Task: among 10 crystals of space group Pm that contain phosphorus, find one with an estimated Vickers hardness of 4.71 GPa ± 0.08 GPa. Candidates are calculated one by one with PET-OMat-S in UPET 0.3.1. The table below lists the bulk modulus for each candidate, as obtained in earlier calculations.

\begin{tabular}{lr}
\hline
candidate & bulk modulus (GPa) \\
\hline
Al4Ga2Sb3AsP2 & 57.1 \\
Al5GaSb3As2P & 57.3 \\
AlIn5SbAs4P & 48.9 \\
Al4PN3 & 145.1 \\
In4Sb2AsP & 43.7 \\
Al6Sb4AsP & 55.2 \\
Al6Sb5P & 52.2 \\
Al3In3SbAs2P3 & 57.9 \\
AlGa2InAsP3 & 67.9 \\
AlGa5Sb3As2P & 52.7 \\
\hline
\end{tabular}

For crystals of space group Pm that contain phosphorus, a higher bulk modulus has mostly been found together with a higher estimated Vickers hardness in earlier results. The next candidate was selected on this basis.

1. The search begins with AlIn5SbAs4P, which gives 3.77 GPa.
2. This is too low, so a crystal with a higher bulk modulus is taken next: Al3In3SbAs2P3, with 57.9 GPa. It gives 4.65 GPa.

This crystal is the one sought, and the search ends here.